# MgZnO2 (R3m): the pressure needed for a wanted density

Using PET-MAD-S 1.6 in UPET, I look for the pressure at which MgZnO2 (R3m) reaches a density of 4.399 g/cm³, within 0.010 g/cm³. Runs are available at 0, 2, 4 and 8 GPa and at no other settings.

At 0 GPa, the result is 4.277 g/cm³. My current result is too low, and pressure raises the density. I therefore chose 4 GPa and obtained 4.399 g/cm³. The value is close enough to 4.399 g/cm³, so I end the search after two runs.